**Al2Ir (antifluorite): tuning the transverse strain through the strain along [111] under uniaxial stress**

The question is this. At which strain along [111] under uniaxial stress does the transverse strain of Al2Ir (antifluorite) reach 0.32 %, within 0.07 %? Calculations with r2SCAN in VASP will answer it. Calculations are available only at the following settings: -2, -1, +1 and +2 %.

The search starts at +1 %, which gives -0.35 %.

So far the result is too low. It is known that a crystal that is stretched in one direction usually shrinks across it. The search therefore moves to -2 %. The value there is 0.68 %.

Drawing a straight line through the last two points, we expect the target near -1.0 %. The run at -1 %, the nearest setting, gives 0.34 %.

The target of 0.32 % is thus met. The search required three runs.